The question is which biaxial strain in the (001) plane gives Al2AsP (P-4m2) a maximum zone-centre phonon frequency without LO shift of 409.61 cm⁻¹, allowing 1.00 cm⁻¹. It is settled by PBE calculations in Quantum ESPRESSO 7.5. The data cover the settings -2.4, -1.2, 0, +1.2 and +2.4 % and no others.

Starting at +2.4 % yields 389.87 cm⁻¹. Too low a value at the very first setting, which lies at one end of the range, leaves settings on one side only. Of these, +1.2 % is tried next and gives 396.71 cm⁻¹. On a straight line through the previous two results the target falls at about -1.1 %. Running at -1.2 %, the nearest setting, gives 409.18 cm⁻¹. That result meets the target of 409.61 cm⁻¹ within the tolerance, so no further runs are needed.